Finding a wanted Debye temperature among crystals that contain silicon

The task is to identify, from 8 crystals that contain silicon, a crystal whose Debye temperature equals 181 K within 20 K. I proceed candidate by candidate, calculating the Debye temperature with PBEsol in VASP 6.6.1.

For each candidate I already have the volume per atom from previous calculations, which the following table lists.

| candidate | structure | volume per atom (Å³) |
|---|---|---|
| SiGe2C | P-4m2 | 16.277 |
| HfCo2Si2 | I4/mmm | 12.958 |
| Si7C | Amm2 | 17.302 |
| Si5Sn2Pb | Cmm2 | 25.352 |
| Si2PbN4 | Imma | 10.513 |
| MgCu2SiSe2S2 | Fmm2 | 19.845 |
| Si3Bi4 | P-43m | 30.456 |
| TiSi3C4 | P-43m | 10.984 |

In earlier results for crystals that contain silicon, the volume per atom and the Debye temperature have mostly moved in opposite directions, a larger volume per atom going with a lower Debye temperature. I follow this trend in picking the next candidate.

1. For TiSi3C4, the first candidate, I obtain 844 K.
2. This is too high, so I turned to a crystal with a larger volume per atom: Si3Bi4, whose volume per atom is 30.456 Å³. It gives 169 K.

This is the crystal I was looking for, so the search ends here, after two runs.